# Finding a wanted maximum zone-centre phonon frequency without LO shift among crystals of two elements

Find one of 10 crystals of two elements whose maximum zone-centre phonon frequency without LO shift is 579.6 cm⁻¹, within 20.0 cm⁻¹. You compute the candidates one after another using SevenNet-0 in SevenNet.

The table gives the mean atomic mass, already known, for every candidate.

```
candidate	mean atomic mass (u)
PtSb2 (Pa-3)	146.2
GeO2 (rutile)	34.9
YP (rock salt)	59.9
FePt (CsCl type)	125.5
NbP (WC type)	61.9
SiGe (R-3m)	50.4
Ta2S5 (Pmm2)	74.6
VPb3 (Pm-3n)	168.1
Fe13Si3 (Pm-3m)	50.6
Si7C (P-4m2)	26.1
```

The choice follows a trend from earlier results for crystals of two elements. Where the mean atomic mass is higher, the maximum zone-centre phonon frequency without LO shift is mostly lower. First you compute SiGe and get 363.1 cm⁻¹. The result lies below the target. You move to a lower mean atomic mass and pick Si7C (26.1 u), which yields 584.6 cm⁻¹. That matches the target of 579.6 cm⁻¹, and the search ends after two runs.